The goal is a density of 8.92 g/cm³ for Mn (bcc), within 0.02 g/cm³, by adjusting the pressure. The runs below were done with PBEsol in Quantum ESPRESSO. Of all the settings one might want, only 0, 3, 6 and 9 GPa can actually be computed.

The first run, at 0 GPa, gives 8.70 g/cm³.

Here it helps to recall that pressure raises the density. The value is currently too low, so the next run uses 6 GPa and gives 8.89 g/cm³.

The direction was right, but the step was too short. At 9 GPa the result is 8.98 g/cm³.

Between the neighbouring settings 6 GPa and 9 GPa the result passes through 8.92 g/cm³, but neither run lands within tolerance, so no setting qualifies. The nearest is 6 GPa, giving 8.89 g/cm³. A linear estimate between the two places the target near 7.0 GPa.